The task is to find, among 10 crystals that contain zinc, a crystal whose band gap lies within 0.100 eV of 1.345 eV. Candidates are calculated one after the other with BLYP in SIESTA.

Earlier calculations provide the formation energy for every candidate, as listed in the table.

```
candidate,formation energy (eV/atom)
La2ZnAg (P4/mmm),-0.33
ZnIn4CdO8 (F-43m),-1.53
Mg3ZnSi4N8 (P1),-1.23
MgZnSi2N4 (Pc),-1.13
ZnIn4CuO8 (F-43m),-1.37
La2ZnPd (P4/mmm),-0.59
La2ZnPt (P4/mmm),-0.78
Zn5CdO6 (Cm),-1.51
La2ZnAu (P4/mmm),-0.59
CaZn5O6 (Cm),-1.84
```

Since earlier results for crystals that contain zinc show that those with a higher formation energy mostly have a smaller band gap, the formation energy of each candidate offered a guide to where its band gap would lie. For the first candidate, Zn5CdO6, the calculated band gap is 0.638 eV. This is too low, so a crystal with a lower formation energy is next: CaZn5O6, whose formation energy is -1.84 eV/atom. It gives 1.362 eV. This matches the target of 1.345 eV, so the search stops with this crystal.